At what biaxial strain in its plane does GeSe (single layer) reach a mean nearest-neighbour distance of 2.561 Å, within 0.002 Å? To find out, I run calculations with SevenNet-0 in SevenNet. Runs are possible only at the following settings: 0, +1.5, +3 and +6 %.

Starting at 0 %, the calculation gives 2.572 Å. The starting point was the extreme setting, and the value it produced was too high. Because no setting lies further out, the remaining candidates are all on one side. Running +3 % gives 2.555 Å.

A straight line through the last two runs reaches the target at about +1.9 %. The nearest available setting is +1.5 %, which gives 2.564 Å. No setting reaches the target of 2.561 Å within the tolerance. The neighbouring settings +1.5 % and +3 % give results on either side of it, but neither is close enough. The closest is +1.5 %, with 2.564 Å. A straight line between the two results reaches the target at about +2.0 %.